This section describes a search for the pressure that brings the net spin moment per atom of Mn2FeSnC (P4/mmm) to 0.62 μB, within 0.01 μB. All runs use PBEsol in Quantum ESPRESSO. The geometries were taken from an earlier relaxation carried out with PBE. Calculations are available only at the following settings: 0, 2, 4 and 8 GPa.

An initial calculation at 0 GPa yields 0.72 μB. At the extreme setting used first, the computed value is too high. The remaining settings lie on a single side, and 2 GPa is taken next. It gives 0.67 μB. From the last two points, a linear estimate puts the target at roughly 4.0 GPa. Using 4 GPa, the nearest available setting, the calculation gives 0.62 μB. This is sufficiently close to 0.62 μB, and the search concludes at this point.